**Al2O3 (R-3c): finding the biaxial strain in the (11-20) plane that gives a chosen band gap**

The task is to find the biaxial strain in the (11-20) plane that gives Al2O3 (R-3c) a band gap of 5.951 eV, to within 0.040 eV. The band gap is calculated with LDA (VWN) in FLEUR. Before these calculations, the structures were relaxed with r2SCAN. Only the settings -0.75, 0, +0.75 and +1.5 % can be computed.

Starting at 0 %, we obtain 6.185 eV. With the value above the target, a probe at -0.75 % follows. It returns 6.267 eV. A straight line through the last two runs reaches the target at about +2.14 %. The nearest available setting is +1.5 %, and it gives 5.846 eV. By a linear estimate, the target lies at about +0.94 %. The closest setting we can use is +0.75 %, which gives 6.027 eV. The search ends without a setting that meets the tolerance. The target of 5.951 eV is bracketed by the results for +0.75 % and +1.5 %, which are neighbours. Of these, +0.75 % comes closest, with 6.027 eV. Between the two results, a straight line meets the target near +1.06 %.